I searched for the biaxial strain in the (111) plane at which the minimum direct gap of Li3Sb (Fm-3m) is 1.93 eV, give or take 0.03 eV, using PBE in VASP 6.6.1. For the setting itself, the options are limited to -2.4, -1.2, 0, +1.2 and +2.4 %.

Starting at -1.2 %, the calculation gave 2.41 eV. Too high, but with only one run I couldn't tell which way to move. A second run at -2.4 % gave 2.42 eV. Wrong direction. Going to the other side, at 0 %, gave 2.31 eV. Since the last step moved toward the target without reaching it, I continued to +1.2 % and got 2.11 eV. Going by a straight line through the last two points, about +2.3 % should hit the target. The nearest setting, +2.4 %, gave 1.92 eV. This lands close enough to the target of 1.93 eV, and the search ended after five runs.